# Finding the share of Ga replaced by Al for a set density in HfZn3Ga3 (R-3m)

At which share of Ga replaced by Al does the density of HfZn3Ga3 (R-3m) come to 6.7 g/cm³, within 0.1 g/cm³? Calculations with PBEsol in the unnamed code answer this. Runs are possible at 0, 33.3, 66.7 and 100 % only.

The first run, at 33.3 %, gives 7.3 g/cm³.

This is above the target. One run does not show which way to move, so a second run follows at 100 %. It gives 6.1 g/cm³.

A linear estimate from the last two runs puts the target near 67 %. The run at 66.7 %, the closest setting available, gives 6.7 g/cm³.

The value falls within the tolerance of the target, which ends the search.